Searching among crystals that contain niobium for a crystal with a chosen longitudinal speed of sound

Which of 14 crystals that contain niobium has a longitudinal speed of sound of 4.995 km/s, to within 0.080 km/s? The longitudinal speed of sound is calculated for one candidate after another with PET-OMAD-S in UPET. From earlier calculations, volume per atom is already known for each candidate:

| candidate | volume per atom (Å³) |
|---|---|
| Nb3Ir (Pm-3n) | 16.719 |
| TiNbMo2 (Cmmm) | 15.844 |
| NbRhIr2 (P4/mmm) | 14.504 |
| TaNb3Bi2P2 (Pmm2) | 19.023 |
| Ta4Nb2AsPC4 (Cm) | 13.962 |
| TaNbSb2 (P1) | 20.722 |
| ZrNbW (Imma) | 18.843 |
| TaNb (P2_1/m) | 17.618 |
| Ti3NbSi2Ge2 (Pmmm) | 15.185 |
| TaNbRe2Si8 (P-1) | 13.554 |
| TaNbMo2 (Cmmm) | 16.335 |
| HfTaNbC3 (I4mm) | 11.347 |
| TaNbP2 (P-6m2) | 15.488 |
| Nb2AsC (P6_3/mmc) | 14.063 |

Guiding the choice is a rule from earlier results for crystals that contain niobium: as volume per atom rises, longitudinal speed of sound mostly falls.

The first candidate is HfTaNbC3, with a longitudinal speed of sound of 6.366 km/s.

Too high. Next is TaNbP2, whose volume per atom of 15.488 Å³ is larger, with a result of 5.258 km/s.

Next, TaNbMo2 is chosen, since its volume per atom of 16.335 Å³ lies nearest to the 16.471 Å³ given by a straight line through the last two results. It gives 4.950 km/s.

With this result the crystal that was looked for has been found.